I looked for the biaxial strain in the (0001) plane at which the volume per atom of Ge4SeS7 (P3m1) reaches 20.446 Å³, within 0.040 Å³, by calculating it with MACE-MPA-0+D3(BJ) in MACE. Only 0, +1, +2 and +3 % can be used as settings.

Starting at 0 %, I obtain 20.201 Å³.

I found the value to be too low. As stretching a crystal usually gives it more volume, the next setting to try was +1 %, and it gave 20.462 Å³.

This is within the tolerance of the target, so I stopped the search here.